The strain along [100] under uniaxial stress at which the volume per atom of ZrO2 (P4_2/nmc) reaches 11.05 Å³, within 0.01 Å³, is sought by calculations with PET-OMAD-S in UPET 0.3.1. Runs are possible only at the following settings: -1.6, -0.8, 0, +0.8 and +1.6 %.

A first run is made at 0 % and gives 11.08 Å³. The value obtained so far is too high. Since stretching a crystal usually gives it more volume, −1.6 % was run next, and 11.02 Å³ was obtained.

A linear estimate from the last two runs places the target at about −0.80 %. The run is made at −0.8 %, the nearest available setting, and gives 11.05 Å³. The tolerance is met, and the search is concluded after three runs.